Which share of Zn replaced by Mg gives Zn3SiO5 (P4/nmm) a Poisson's ratio of 0.3431, within 0.0030? This is determined with SevenNet-l3i5 in SevenNet 0.13.0. Calculations can be run at 33.3, 66.7, 83.3 and 100 % only.

The first run, at 100 %, gives 0.2731. The result of the first run, made at an end of the range, is too low. Only settings on one side are left, and 83.3 % comes next, giving 0.2908. A linear estimate through the last two results gives about 34 %. Nearest available is 33.3 %: 0.3429. The result is within the tolerance, and the search stops.